The thickness of a film with (001) faces at which SnO2 (Fd-3m) reaches a given mean nearest-neighbour distance

To find the thickness of a film with (001) faces at which SnO2 (Fd-3m) has a mean nearest-neighbour distance of 2.057 Å (within 0.002 Å), calculations were run with LDA using CP2K. The settings covered by the runs are 4.5, 6.7, 9 and 11.2 Å. No other settings can be checked with this data.

The first run, at 4.5 Å, gives 2.022 Å. The first run used a setting at one end of the available range, and its value came out too low. Only settings on one side of it remain, so the next run uses 6.7 Å. It gives 2.044 Å. That moved toward the target without reaching it. Going further, to 9 Å, gives 2.050 Å. The direction was right, but the step was too short. The next run, at 11.2 Å, gives 2.056 Å. Since this falls within the tolerance, the search is complete.